Using GPAW with GLLB-SC, we search for the shear strain between [100] and [001] at which Si5Ge (Imm2) has a minimum direct gap of 1.411 eV, to within 0.004 eV. The geometries used here come from an earlier relaxation with r2SCAN. Runs can be done at 0, +1.2, +2.4 and +3.6 %, but not at any setting in between or beyond.

The search begins at 0 %, with a result of 1.464 eV. The value from the first run, taken at one end of the settings, is too high. Settings on one side are all that is left to try. Next comes +2.4 %, giving 1.411 eV. This lies within the tolerance, and we stop here after two runs.